Selecting from crystals of space group Pmm2 a crystal with a wanted formation energy

Exercise: which of 12 crystals of space group Pmm2 has a formation energy of −0.44 eV/atom, within 0.10 eV/atom? The formation energy is calculated with MACE-MPA-0 in MACE 0.3.16, one candidate at a time.

Start from mean nearest-neighbour distance, known for each candidate from earlier calculations.

<table>
<tr><th>candidate</th><th>mean nearest-neighbour distance (Å)</th></tr>
<tr><td>Fe2CoNi2Pt3</td><td>2.617</td></tr>
<tr><td>Fe2Co3Ni2Pd</td><td>2.518</td></tr>
<tr><td>Mo2AsN</td><td>2.334</td></tr>
<tr><td>SrCaZr2O6</td><td>2.146</td></tr>
<tr><td>Ba2SrTi3O9</td><td>2.085</td></tr>
<tr><td>Co2Ni6Pd3Pt</td><td>2.550</td></tr>
<tr><td>KLaTi2O6</td><td>2.077</td></tr>
<tr><td>Nb3Ge4Sn</td><td>2.645</td></tr>
<tr><td>HfNbPb2O6</td><td>2.124</td></tr>
<tr><td>NaAlTeS</td><td>2.514</td></tr>
<tr><td>TiNbVMoSi4</td><td>2.554</td></tr>
<tr><td>Fe3Ni4Pd4Pt</td><td>2.598</td></tr>
</table>

Use the trend found earlier for crystals of space group Pmm2: a larger mean nearest-neighbour distance mostly means a higher formation energy. First, Fe2Co3Ni2Pd. Its formation energy comes out as −0.01 eV/atom. The result is above the target, so we move to a smaller mean nearest-neighbour distance and take Mo2AsN, at 2.334 Å. Result: −0.09 eV/atom. Since the value is too high, SrCaZr2O6 follows, its mean nearest-neighbour distance being smaller at 2.146 Å. It yields −3.33 eV/atom. The results so far and the rule guiding the search place the mean nearest-neighbour distance of the wanted crystal between 2.146 Å and 2.334 Å. No untried candidate lies in this range, so the search ends without a match. The closest result was that of Mo2AsN, at −0.09 eV/atom.